The aim is to find the pressure at which the band gap of HC5SIO (P2_1/c) reaches 0.85 eV, to within 0.03 eV. This is answered with r2SCAN+D4 calculations in the unnamed plane-wave code. It should be borne in mind that the workflow permits runs at 0, 1.5, 3, 4.5 and 6 GPa alone.

The search begins at 4.5 GPa, where the value is 0.54 eV.

Too low so far. A second run, needed to establish the direction, is made at 1.5 GPa and returns 0.85 eV.

The target is reached to within tolerance, and the search ends.